Take YSc3O6 (R3). We change its share of Sc replaced by Lu until the electronic permittivity is 4.594, within 0.020. The calculations are PBEsol, done in VASP. Nothing between the listed points is computed. The available settings are 0, 33.3, 66.7 and 100 %.

We start at 33.3 %. The result is 4.440. Too low. With only one point, the direction is unclear. A second run at 66.7 % gives 4.202. Use the last two points for a linear estimate. That gives about 12 %. The available setting nearest to it is 0 %, with 4.585. That is close enough to the target. The search took three runs.

The table below lists every run described so far. They appear in the order in which they were done.

| share replaced (%) | electronic relative permittivity |
|---|---|
| 33.3 | 4.440 |
| 66.7 | 4.202 |
| 0 | 4.585 |